**The elastic constant C44 of crystals of space group P3m1 and the search for a target value**

To find the crystal among 12 crystals of space group P3m1 whose elastic constant C44 is 156 GPa, within 9 GPa, the candidates were calculated one by one with the unnamed code at the PBEsol level. Earlier calculations provide the mean nearest-neighbour distance of all the candidates, and these values are collected in the following table.

| candidate | mean nearest-neighbour distance (Å) |
|---|---|
| MoSi3C4 | 1.90 |
| Al4PN3 | 1.95 |
| SiGe2Sn3 | 2.62 |
| Si4GeC5 | 1.89 |
| TiMo3CN3 | 2.14 |
| TaNb3CN3 | 1.99 |
| SiGe2Pb3 | 2.71 |
| Mg2ZnCdO4 | 1.99 |
| NbMo3CN3 | 2.17 |
| GaIn5P6 | 2.49 |
| AlInAsP | 2.47 |
| Si4SnC5 | 1.90 |

Since earlier results for crystals of space group P3m1 show that a larger mean nearest-neighbour distance generally comes with a lower elastic constant C44, this was used as a guide in the search.

The first calculation was done for GaIn5P6, and the result is 28 GPa. This is too low, so the next candidate should have a smaller mean nearest-neighbour distance: TaNb3CN3, with a mean nearest-neighbour distance of 1.99 Å, which gives 37 GPa. As this is too low, a crystal with a smaller mean nearest-neighbour distance was needed, so Si4GeC5 (mean nearest-neighbour distance of 1.89 Å) came next and gave 151 GPa. Since this result lies within the tolerance, this crystal is the one being looked for, and the search was complete after three runs.